Among 15 crystals that contain lead, one with an effective electron mass of 0.856 mₑ, within 0.030 mₑ, was sought. Candidates were calculated one after another with PBEsol in CP2K 2026.2. All structures were taken from prior relaxations with r2SCAN.

The band gap of each candidate was known from earlier calculations and is listed below.

| candidate | band gap (eV) |
|---|---|
| Hg2PbTe2Se (Cm) | 0.35 |
| CdHg3Pb2Te4Se2 (Cm) | 0.47 |
| HgPb3S4 (P3m1) | 0.61 |
| Sr2Al3Ge3PbH3 (R3) | 0.39 |
| Pb4TeSO10 (Cm) | 1.65 |
| SrTi2PbO6 (P4/mmm) | 1.84 |
| Cd3HgPb2Te4Se2 (Cm) | 0.73 |
| TaInPb2O6 (I4/m) | 2.17 |
| BaHf2PbO6 (Amm2) | 3.74 |
| BaSn2PbO6 (Amm2) | 0.94 |
| Ba2Sn3PbO9 (P4/mmm) | 0.77 |
| ZrAl2PbO6 (I-42m) | 1.75 |
| ZnPb3SeS3 (Pm) | 0.81 |
| ZrAl2PbO6 (R32) | 1.98 |
| Pb2SO5 (C2/m) | 3.01 |

The search drew on earlier results for crystals that contain lead, in which a larger band gap mostly coincided with a larger effective electron mass.

For HgPb3S4, the first candidate, the result was 0.170 mₑ. Below target, so the search moved to a larger band gap: Pb2SO5 (3.01 eV) gave 0.554 mₑ. Since the value fell short of the target, BaHf2PbO6 was chosen for its larger band gap of 3.74 eV. Its result was 0.869 mₑ. This was the crystal sought, and the search for 0.856 mₑ ended after three runs.